The task is to find, among 12 crystals that contain yttrium, one with a Young's modulus of 241 GPa, within 9 GPa. Candidates are calculated one by one with MACE-MPA-0 in MACE. For each candidate, the volume per atom is known from earlier calculations. The table shows these values.

```
candidate	structure	volume per atom (Å³)
YTaWMo3	R3m	18.4
YGaO3	cubic perovskite	11.3
LuYCu6	R-3m	17.0
YNbN2	P3m1	12.4
Y3Sc4InN8	Pm	12.9
KYMgN2	P-4m2	21.1
Y3Sc2In3O12	R3	13.5
YCo3Ir2	P6/mmm	15.5
LaYNb2O8	P2	13.4
Y2BiSbO7	Imma	14.2
YScAl2O6	P4/mmm	9.9
GdYAl2O6	R32	10.5
```

We rely on a trend seen in crystals that contain yttrium. There, the Young's modulus is mostly lower when the volume per atom is larger. The trend applies only to crystals that contain yttrium.

For the first candidate, LaYNb2O8, the Young's modulus is 146 GPa. Below target. We move to a smaller volume per atom and calculate YScAl2O6, at 9.9 Å³. This gives 292 GPa. A straight line through the two latest results hits the target at a volume per atom of roughly 11.1 Å³. The best match left is YGaO3 with 11.3 Å³. Its value is 240 GPa. This crystal meets the target. No further candidates are needed.